### Finding the biaxial strain in the (110) plane that gives GaN (zinc blende) the mean nearest-neighbour distance we want

At what biaxial strain in the (110) plane does the mean nearest-neighbour distance of GaN (zinc blende) reach 1.910 Å, to within 0.002 Å? In this example we answer that question with PBEsol calculations in VASP 6.6.1. Only the following settings are available for the runs: -3, -2, -1 and 0 %.

At 0 %, the first run comes out at 1.947 Å. With the value currently too high, we can use the fact that stretching a crystal usually moves its atoms apart. This points us to -2 %, which gives 1.922 Å.

The last two runs define a straight line, which crosses the target near -3.0 %. The closest setting on offer is -3 %. It gives 1.911 Å. That falls within the tolerance, and the search is complete.